### Dependence of the density of NaBiS2 (R-3m) on biaxial strain in the (0001) plane

The biaxial strain in the (0001) plane at which NaBiS2 (R-3m) has a density of 5.34 g/cm³ (tolerance 0.01 g/cm³) is determined from a series of PBEsol calculations with VASP. Calculations are available only at -1.6, -0.8, 0, +0.8 and +1.6 %.

Starting at 0 %, the value obtained is 5.24 g/cm³.

It is known that stretching a crystal usually lowers its density. As the value so far is too low, the search continued with -1.6 %. The result was 5.34 g/cm³. The deviation from the target 5.34 g/cm³ is within the tolerance, so the search stops here.